To find a crystal with a band gap of 2.158 eV (within 0.090 eV) among 11 crystals of space group P31m, I ran PBE+D3(BJ) calculations in CP2K, one candidate after another. The table below lists each candidate together with its mean atomic mass, known beforehand.

```
candidate,mean atomic mass (u)
Al2GaB3P3N3,24.25
Cd3Te2S,104.08
Si5GeC6,23.76
Si5SnC6,27.60
Hg6Te3SeS2,144.12
Al2GaIn9Te3Se9,93.78
Al3Ga3Sb3As2P,69.68
Cd3Te2Se,111.90
Si5PbC6,34.97
Al3Ga3Sb3AsP2,66.02
Al5GaTl6Se9S3,93.24
```

Among crystals of space group P31m, a higher mean atomic mass usually goes with a smaller band gap, at least in earlier results. That steered which candidates I picked. For Si5GeC6, the first candidate, the band gap came out as 2.421 eV. Since the result is above the target, I picked Si5PbC6, whose mean atomic mass is higher, at 34.97 u. It came out at 2.185 eV. This crystal fits the target, so no further candidates needed checking.